Among 13 crystals with the half-Heusler structure, the question is which has a lattice parameter a of 5.841 Å, within 0.030 Å. To answer it, candidates are calculated in turn with LAK in VASP.

For all candidates the mean atomic mass is known beforehand. The table below gives it.

```json
[
  {"candidate": "MgAgN", "mean atomic mass (u)": 49},
  {"candidate": "TaRuBi", "mean atomic mass (u)": 164},
  {"candidate": "MgAuN", "mean atomic mass (u)": 78},
  {"candidate": "SrHF", "mean atomic mass (u)": 36},
  {"candidate": "MgNiSb", "mean atomic mass (u)": 68},
  {"candidate": "HfAlAu", "mean atomic mass (u)": 134},
  {"candidate": "CaHF", "mean atomic mass (u)": 20},
  {"candidate": "MgCuN", "mean atomic mass (u)": 34},
  {"candidate": "TiAlAu", "mean atomic mass (u)": 91},
  {"candidate": "ZnAuAs", "mean atomic mass (u)": 112},
  {"candidate": "TaRuP", "mean atomic mass (u)": 104},
  {"candidate": "LiInSi", "mean atomic mass (u)": 50},
  {"candidate": "LuNiSb", "mean atomic mass (u)": 118}
]
```

Earlier data on crystals with the half-Heusler structure show a tendency that helps here. Those with a higher mean atomic mass mostly also have a larger lattice parameter a, and the next candidate is chosen accordingly. The first candidate is TaRuP, with a lattice parameter a of 5.874 Å. Since the result lies above the target, we turn to a crystal with a lower mean atomic mass. This is TiAlAu, at 91 u, and it gives 6.119 Å. Contrary to the rule of thumb, TiAlAu takes the value further from the target. Clearly the mean atomic mass is not the only factor, and we go on. Since the result lies above the target, we turn to a crystal with a lower mean atomic mass. This is MgNiSb, at 68 u, and it gives 6.105 Å. That is too high, so the next candidate has a lower mean atomic mass: SrHF, with 36 u. It gives 5.837 Å. SrHF meets the target with 5.837 Å, after four runs.